## Selecting from crystals that contain gallium by band gap

The search covers 11 crystals that contain gallium and looks for a band gap of 0.9 eV ± 0.2 eV. Each candidate gets its own PBE calculation in GPAW. All structures were relaxed with PBEsol before these calculations.

The table gives the known mean atomic mass of each candidate.

```
candidate	mean atomic mass (u)
AlGa7As8 (P3m1)	70
AlGa (R-3m)	48
Y4AlGaN6 (R3)	45
AlGaIn2O6 (Imm2)	42
Al2Ga3P5 (Imm2)	42
AlGaO3 (R3)	29
Al6Ga4In2As3P9 (P1)	49
GaInSe3 (C2/m)	84
GaAlN2 (Pmn2_1)	31
GaIn3Sb4 (P-43m)	113
LuAl2GaO6 (R3)	39
```

In crystals that contain gallium, a higher mean atomic mass usually comes with a smaller band gap, according to earlier results. The search relies on this.

We start with AlGa. Its band gap comes out as 0.0 eV. The result falls short of the target. We move to a lower mean atomic mass and pick GaAlN2 (31 u), which gives 3.0 eV. The value is too high. Next comes Y4AlGaN6, with a higher mean atomic mass of 45 u, and it gives 2.1 eV. No candidate is left to try in the range that matters. The rule guiding the search, together with the results so far, puts the mean atomic mass of the wanted crystal between 45 u and 48 u. The closest value so far is 0.0 eV, for AlGa. The search ends here.